Target: a mean nearest-neighbour distance of 1.9950 Å, within 0.0006 Å, for Ga3B2P4N (R3m). Setting varied: shear strain between [0001] and [11-20]. Method: r2SCAN in VASP 6.6.1. The accessible settings are limited to 0, +2.25, +4.5 and +6.75 %.

The search starts at 0 %, which gives 2.0038 Å.

Starting from an end of the range gave a value that was too high. All remaining settings lie on one side, and +4.5 % is next. The result is 1.9954 Å. The value falls within the tolerance, and no further runs are needed.